**MgSe (rock salt): pressure needed for a given minimum direct gap**

At which pressure does the minimum direct gap of MgSe (rock salt) reach 2.15 eV, within 0.04 eV? PBE calculations in the unnamed code answer this. The answer is limited to the computed settings, which are -2, -1, 0, 0.3, 0.7, 1.5, 3, 7.5 and 10 GPa.

Starting at 0.3 GPa, the run gives 2.43 eV. The value lies above the target, and a probe at -2 GPa follows to find the direction. It returns 2.18 eV. The result lies within the tolerance, and the search stops here.